So for TiAlRu (Amm2), we're looking for the strain along [001] under uniaxial stress where the density comes out at 6.379 g/cm³, within 0.007 g/cm³. The runs are PBEsol, done in VASP. Runs are possible at -3, -1.5, 0, +1.5 and +3 %. That's the full list.

We start at -3 %. That gives 6.496 g/cm³. Our value is too high. Because stretching a crystal usually lowers its density, the next step is 0 %. It gives 6.426 g/cm³.

The straight line through the last two results reaches the target near +2.0 %. So next is +1.5 %, the closest we have. That gives 6.391 g/cm³. Still short of the target. We go further, to +3 %. There it's 6.358 g/cm³. +1.5 % and +3 % are neighbours. The target of 6.379 g/cm³ lies between their results. Neither result is within the tolerance, though. The closest is +1.5 %, with 6.391 g/cm³. A straight line between the two reaches 6.379 g/cm³ at about +2.0 %.